To find which of 13 point defects in crystals that contain aluminium has a substitution energy of 4.4 eV within 0.3 eV, we run PBE calculations in VASP 6.6.1, one candidate at a time.

For reference, the following table lists the change in volume per atom of each candidate, taken from earlier calculations.

| candidate | crystal structure | defect | change in volume (%) |
|---|---|---|---|
| AlNi | P4/mmm | Cu-doped, −1% biaxial strain in the (001) plane, cell of 32 atoms | 0.4 |
| GaAlAs2 | R3m | In-doped, cell of 28 atoms | 1.5 |
| Al4Co3Rh | Im-3m | In-doped, cell of 32 atoms | 2.0 |
| GaAlP2 | R3m | Zn-doped, cell of 28 atoms | -0.2 |
| YAl3N4 | C2/m | Ti-doped, cell of 32 atoms | -0.1 |
| Al8Cu2PtIr | C222 | Si-doped, cell of 36 atoms | -0.4 |
| Al2O3 | R-3c | Pb-doped, cell of 40 atoms | 4.8 |
| TiAl6W | P4/mmm | Hf-doped, cell of 32 atoms | 1.2 |
| Ga3AlN4 | P3m1 | S-doped, cell of 32 atoms | 4.8 |
| ScAlGaN3 | P3m1 | Cd-doped, cell of 36 atoms | 2.0 |
| AlBN2 | P3m1 | Pb-doped, cell of 36 atoms | 4.5 |
| Al3GaO6 | R-3 | Cd-doped, cell of 40 atoms | 2.8 |
| Al2Co | P2/m | Si-doped, cell of 24 atoms | -0.7 |

Among point defects in crystals that contain aluminium, earlier results indicate that the change in volume per atom and the substitution energy tend to rise together. This is used to guide the choice.

The first candidate is In-doped GaAlAs2, with a substitution energy of 0.3 eV. Since the result is below the target, the next candidate should have a larger change in volume per atom. We pick Pb-doped AlBN2 (4.5 %), which gives 8.8 eV. From a linear estimate based on the last two results, the target lies at a change in volume per atom of about 2.9 %. Among those left, Cd-doped Al3GaO6 is nearest (2.8 %) and gives 4.4 eV. That makes it the crystal the search was after, and it ends after three runs.